The aim is to find the pressure at which ZnCdTe2 (P3m1) has a mean nearest-neighbour distance of 2.67 Å, to within 0.01 Å. I use PET-OMat-S+D3(BJ) in UPET. Available settings: 0, 1.5, 3 and 6 GPa. Calculations at other settings are not possible.

Starting at 0 GPa, I get 2.69 Å. My current result is too high, and pressure usually brings the atoms closer together. I therefore chose 1.5 GPa and obtained 2.66 Å.

The value is close enough to 2.67 Å, so I end the search after two runs. I estimate by interpolation that exactly 2.67 Å corresponds to about 1.00 GPa.